Here I looked for the strain along [010] under uniaxial stress that gives HfSnO4 (Cmmm) a mean nearest-neighbour distance of 2.0585 Å, allowing a deviation of 0.0006 Å. All runs used LDA in SIESTA 5.4.2. One thing to be aware of is that the setting cannot be varied freely. Runs are possible at -1.5, -1, -0.5 and 0 % and at no other values.

Starting at 0 %, the value is 2.0604 Å.

The current result is too high, and stretching a crystal usually moves its atoms apart. Putting those two together, the next setting to try was -0.5 %. It gave 2.0572 Å.

Neither -0.5 % nor 0 % gives a value within the tolerance, although the target of 2.0585 Å lies between their results and they are adjacent settings. The closest is -0.5 %, with 2.0572 Å. A linear estimate places the target at about -0.30 %.